**Finding the pressure that gives ScAl3N4 (P3m1) a target mean nearest-neighbour distance**

For ScAl3N4 (P3m1), find the pressure that gives a mean nearest-neighbour distance of 1.9096 Å, to within 0.0020 Å. You compute each setting with PBEsol in CP2K. You can run the calculation only at 0, 4, 8 and 16 GPa.

You start at 16 GPa and obtain 1.8773 Å. So far the result is too low. We know that pressure usually brings the atoms closer together. This tells us which side to search, and the next run uses 8 GPa, which gives 1.8985 Å.

A straight line through the two latest points meets the target at roughly 3.8 GPa. At 4 GPa, the nearest setting, the result is 1.9105 Å. This lies within the tolerance, so the search stops.

The following table gathers the runs described above, in the order in which they ran.

```
pressure (GPa)  mean nearest-neighbour distance (Å)
16                                           1.8773
8                                            1.8985
4                                            1.9105
```